It is to be found which of 12 crystals that contain sulfur reaches a band gap of 2.633 eV to within 0.100 eV. For this, HSE03 calculations in VASP 6.6.1 are run on one candidate at a time. Relaxation of the crystal structures was carried out earlier with PBEsol.

The following table gives the mean atomic mass, already known, for each candidate.

```
candidate         mean atomic mass (u)
Gd2SO2 (P-3m1)                      76
HgPb3Te3S (P3m1)                   155
Mg2CdS3 (I-4m2)                     43
MgIn2S4 (spinel)                    55
Ti2GaTlS6 (Pmm2)                    56
BePbSeS (P3m1)                      82
Zn4TeSe2S (Pmm2)                    72
Zn2Cd4Se3S3 (Pm)                    76
MgZnPbS3 (P3m1)                     66
Mg4CdS5 (I-4m2)                     37
CsCuS2 (Cmcm)                       65
ZnH2SO5 (P-1)                       20
```

In choosing candidates, use is made of earlier results for crystals that contain sulfur, in which a smaller band gap was mostly found where the mean atomic mass was higher.

1. A first calculation was made for BePbSeS, giving 0.779 eV.
2. To bring the result up, a candidate with a lower mean atomic mass is needed. The next calculation is for Mg2CdS3, with a mean atomic mass of 43 u, and gives 3.354 eV.
3. A linear estimate from the last two results places the target near a mean atomic mass of 54 u. The closest remaining candidate is MgIn2S4, at 55 u, for which 2.570 eV was obtained.

The target of 2.633 eV is met by this crystal, so the search is ended here.